The aim is to identify, among 12 crystals that contain tantalum, a crystal whose mean nearest-neighbour distance is 2.0208 Å to within 0.0300 Å. Candidates are calculated one after another with r2SCAN+D3(BJ) using the unnamed plane-wave code.

The following table gives the known mean atomic mass for all candidates.

```
candidate	mean atomic mass (u)
KTaO3 (cubic perovskite)	53.61
TaMoC2 (P4/mmm)	75.23
ScTaO4 (P-4m2)	48.32
TaNbS4 (P-6m2)	67.02
Na2TaNbO6 (R3)	41.58
KLiTa2O6 (Fm-3m)	50.39
Ta5Te2 (I4/mmm)	165.71
Ca2TaAlO6 (P4/mmm)	38.41
Na2Li2TaNb3O12 (R3)	35.58
KNaTa2S6 (P4/mmm)	61.63
YTaO4 (P2/c)	55.64
TaTe2 (Pnma)	145.38
```

The choice of candidate is guided by earlier results for crystals that contain tantalum: where the mean atomic mass is higher, the mean nearest-neighbour distance is mostly larger as well.

The first calculation, for TaMoC2, yields 2.1990 Å. The value is above the target. Next comes a crystal with a lower mean atomic mass: KTaO3, at 53.61 u. Its result is 2.1554 Å. As the result exceeds the target, the next candidate should have a lower mean atomic mass. Na2Li2TaNb3O12, with 35.58 u, yields 1.9532 Å. A straight line through the last two results puts the target at a mean atomic mass of about 41.61 u. Of the remaining candidates, Na2TaNbO6 comes nearest (41.58 u) and gives 1.9868 Å. This result is too low. A crystal with a higher mean atomic mass is therefore next. This is ScTaO4, with a mean atomic mass of 48.32 u. It gives 2.0083 Å. As the result falls within the tolerance, this crystal is the one the search was for.